# ZnS (R3m): finding the strain along [11-20] under uniaxial stress that gives the wanted volume per atom

The task: find the strain along [11-20] under uniaxial stress at which ZnS (R3m) has a volume per atom of 19.88 Å³, within 0.01 Å³. We use Stillinger-Weber in LAMMPS 22 Jul 2025 for each run. Pick from 0, +1.2, +2.4 and +3.6 %. Those are the only settings we can run.

The first try is at 0 %, and it gives 19.75 Å³. The last value was too low. Since stretching a crystal usually gives it more volume, the right move is toward +1.2 %. The result there is 19.81 Å³. The linear estimate from the last two runs is about +2.6 %. The nearest setting is +2.4 %. There we get 19.88 Å³. Good, that is within the tolerance. No more runs are needed.